Which of 12 crystals of space group R-3m has a mean nearest-neighbour distance of 2.31 Å, within 0.04 Å? To answer this, we calculate the mean nearest-neighbour distance with PBEsol in VASP 6.6.1, one candidate at a time. Each candidate's mean atomic mass is known in advance. The values are as follows.

\begin{tabular}{lr}
\hline
candidate & mean atomic mass (u) \\
\hline
LaAlH6 & 21 \\
RbGdS2 & 77 \\
Ta4WC5 & 97 \\
Fe2PBr & 56 \\
PtGeF6 & 48 \\
TaRu & 141 \\
Mg4TlSb & 71 \\
ZrSi5N8 & 25 \\
Mn2GaInNi4 & 66 \\
MnAl2Pt4Ir & 135 \\
Cs4Au7Sn2 & 165 \\
NaBiSe2 & 97 \\
\hline
\end{tabular}

Among crystals of space group R-3m, earlier results show a general pattern: where the mean atomic mass is higher, the mean nearest-neighbour distance is mostly larger as well. This helps guide the search. First we calculate LaAlH6 and obtain 1.82 Å. That is too low, so the next candidate should have a higher mean atomic mass: Mg4TlSb, at 71 u. It gives 2.85 Å. A linear estimate from the two most recent results suggests a mean atomic mass of roughly 45 u. The closest candidate left is PtGeF6, at 48 u, which yields 2.00 Å. A straight line through the last two results puts the target at a mean atomic mass of about 56 u. Of the remaining candidates, Fe2PBr comes nearest, with 56 u, and gives 2.32 Å. Since the result lies within the tolerance of the target, this is the crystal we were searching for.